Finding the pressure that gives CdP2 (Pna2_1) a set minimum direct gap

Goal: a minimum direct gap of 1.692 eV ± 0.006 eV for CdP2 (Pna2_1), by varying the pressure. Calculations: LDA, VASP 6.6.1. The crystal structures were relaxed beforehand with HSE06. Runs can be made at 0, 1, 2, 3 and 4 GPa only.

At 0 GPa: 1.606 eV. Since the first run, at an end setting, already gave a value that is too low, only one side is left. Next: 1 GPa, giving 1.636 eV.

A straight line through the last two runs reaches the target near 2.9 GPa. The nearest available setting, 3 GPa, gives 1.690 eV. This lies within the tolerance. Done after three runs.